Selecting from crystals of space group P4/mmm by minimum direct gap

Among 17 crystals of space group P4/mmm, a crystal with a minimum direct gap of 4.44 eV, within 0.20 eV, is sought. The candidates are calculated individually with HSE06 in the unnamed plane-wave code.

The table below lists the mean nearest-neighbour distance of each candidate, taken from previous calculations.

| candidate | mean nearest-neighbour distance (Å) |
|---|---|
| Ba3ZnN2O | 2.2805 |
| Sr6SiGeO2 | 2.7270 |
| BaSrO2 | 2.6788 |
| MgCdS2 | 2.6715 |
| SrMgO2 | 2.3919 |
| Ca6SiGeO2 | 2.5487 |
| InSb2BrO4 | 2.3170 |
| Ba2ZrHfO6 | 2.2627 |
| LuAl2BiO6 | 2.0010 |
| LaLuAl2O6 | 2.0086 |
| Ba2ZrSnO6 | 2.2371 |
| LuYAl2O6 | 1.9837 |
| ZnCdO2 | 2.2583 |
| Ba2ZrGeO6 | 2.1316 |
| SrCdO2 | 2.4527 |
| InBi2BrO4 | 2.3813 |
| SrCaO2 | 2.4951 |

Earlier results for crystals of space group P4/mmm show that those with a larger mean nearest-neighbour distance mostly have a smaller minimum direct gap. This relation guides the choice of the next candidate.

1. Ba3ZnN2O is calculated first. Its minimum direct gap is 1.31 eV.
2. The value lies below the target. Moving to a smaller mean nearest-neighbour distance, the next choice is LuYAl2O6 (mean nearest-neighbour distance: 1.9837 Å), with the result 4.78 eV.
3. The straight line through the two most recent results reaches the target near a mean nearest-neighbour distance of 2.0128 Å. LaLuAl2O6, with 2.0086 Å, is the closest candidate left. Its result is 4.93 eV.
4. LaLuAl2O6 does not follow the expected trend: its result lies further from the target. This shows that mean nearest-neighbour distance is not all that counts. The search continues. Being too high, the last result points to a larger mean nearest-neighbour distance. Ba2ZrSnO6, with 2.2371 Å, is calculated next and gives 4.37 eV.

This is the crystal that was sought, and the search ends here.